### Search over biaxial strain in the (001) plane for a target density in Pd (fcc)

At which biaxial strain in the (001) plane does the density of Pd (fcc) come to 12.064 g/cm³, within 0.009 g/cm³? We answer this with calculations using PBEsol in the unnamed code. We restrict the calculations to the settings -2, -1, 0, +1 and +2 %, since the setup admits no others.

We start at 0 % and obtain 12.148 g/cm³. So far the value is too high. We know that stretching a crystal usually lowers its density. The next run therefore uses +2 % and returns 12.046 g/cm³.

The runs at 0 % and +2 % enclose the target. We place the next run at +1 % and get 12.090 g/cm³. Between the adjacent settings +1 % and +2 % the result passes the target of 12.064 g/cm³, but neither value is close enough. The best available is +2 %, which gives 12.046 g/cm³. A linear estimate puts the target at about +1.6 %.